# Search for a target minimum optical phonon frequency among crystals of space group P3m1

The search looks among 8 crystals of space group P3m1 for one with a minimum optical phonon frequency of 50 cm⁻¹, within 2 cm⁻¹. Candidates are calculated one by one with PBEsol in the unnamed code. Below, each candidate is listed with its known mean atomic mass.

```json
[
  {"candidate": "TiGa2Ag", "mean atomic mass (u)": 74},
  {"candidate": "PbSbCl", "mean atomic mass (u)": 121},
  {"candidate": "AlGa3In2P6", "mean atomic mass (u)": 54},
  {"candidate": "Al4SbAs2P", "mean atomic mass (u)": 51},
  {"candidate": "Zn3Hg3Te4Se2", "mean atomic mass (u)": 122},
  {"candidate": "HfTi3Al2C2", "mean atomic mass (u)": 50},
  {"candidate": "NbSi3C4", "mean atomic mass (u)": 28},
  {"candidate": "Si3Ge2PbC2", "mean atomic mass (u)": 58}
]
```

For crystals of space group P3m1, earlier results link the mean atomic mass to the minimum optical phonon frequency: where the mean atomic mass is higher, the minimum optical phonon frequency is mostly lower. The choice of candidates follows this.

The first candidate is PbSbCl, with a minimum optical phonon frequency of 24 cm⁻¹. The result falls short of the target. TiGa2Ag, whose mean atomic mass is lower at 74 u, follows and gives 39 cm⁻¹. By a straight line through the two latest results, the target lies near a mean atomic mass of 40 u. The nearest remaining candidate is HfTi3Al2C2, with 50 u, which gives 80 cm⁻¹. A linear estimate from the last two results gives a mean atomic mass of about 68 u. Of the remaining candidates, Si3Ge2PbC2 (58 u) is closest. It yields 49 cm⁻¹. This is the crystal sought. The search took four runs.